Let's find the pressure at which the mean nearest-neighbour distance of Co3RuSi8 (C2/m) hits 2.2912 Å, within 0.0010 Å. We use VASP with PBEsol for each run. Keep in mind that runs are possible only at 0, 1.5, 3, 4.5 and 6 GPa, and at no other setting.

The first run is at 0 GPa, and it gives 2.3055 Å. The value so far is too high. We know that pressure usually brings the atoms closer together, so the next setting should be on the side this points to. That is 1.5 GPa, and it gives 2.2993 Å. Putting a straight line through the last two results puts the target at roughly 3.5 GPa. The closest setting is 3 GPa, and there we get 2.2933 Å. Closer, but not there yet. Going further, to 6 GPa, gives 2.2819 Å. Since the results at 3 GPa and 6 GPa fall on opposite sides of the target, we go to 4.5 GPa, between the two. That gives 2.2875 Å. So the search ends without a setting that works. The results for 3 GPa and 4.5 GPa sit on either side of 2.2912 Å, and each is outside the tolerance. Of the two, 3 GPa comes closest, with 2.2933 Å. Drawing a straight line between them, we would reach the target at roughly 3.5 GPa.